The task: find the biaxial strain in the (0001) plane at which Mg2Zn2SeS3 (P3m1) has a maximum zone-centre phonon frequency without LO shift of 387.0 cm⁻¹, to within 1.0 cm⁻¹. We compute with PBEsol in VASP 6.6.1. Runs are possible at -1.6, -0.8, 0, +0.8 and +1.6 %, and at no other setting.

The first run, at 0 %, gives 376.3 cm⁻¹. Since the value is too low and the direction unknown, we add a run at +1.6 %. It returns 367.2 cm⁻¹. Through the last two results, a straight line hits the target near -1.88 %. At -1.6 %, the nearest setting we can use, we get 386.8 cm⁻¹. With this run the target 387.0 cm⁻¹ is met within the tolerance. The search is complete after three runs.